This search covers 11 crystals that contain gallium. The aim is a volume per atom of 24.06 Å³, with a tolerance of 0.40 Å³, and the volume per atom is computed with LDA in SIESTA 5.4.2 for one candidate at a time. Below is the mean atomic mass of each candidate, which is available before any of the new calculations.

| candidate | structure | mean atomic mass (u) |
|---|---|---|
| LiGaS2 | P3m1 | 35.20 |
| Ga3In3WO12 | R3 | 48.92 |
| Ga2GeS4 | R-3m | 48.62 |
| Ga3AsP2 | Imm2 | 57.67 |
| Al3GaIn2As6 | Cm | 69.15 |
| ScAl6GaN8 | P1 | 24.29 |
| GaInN2 | P3m1 | 53.14 |
| AlGaCo2 | Heusler | 53.64 |
| Ga5As3P2 | Cm | 63.53 |
| GaIn2As2P | Immm | 80.03 |
| YSc2GaN4 | P1 | 38.07 |

Within crystals that contain gallium, earlier results link a higher mean atomic mass to a larger volume per atom in most cases. This relation shapes the choice of candidates. Our first calculation was for Ga3AsP2. Its volume per atom is 20.76 Å³. Too low. We therefore moved to a higher mean atomic mass and took Al3GaIn2As6, with 69.15 u. It yields 24.07 Å³. The result lies close enough to 24.06 Å³, which makes this crystal the one we wanted. The search ended after two runs.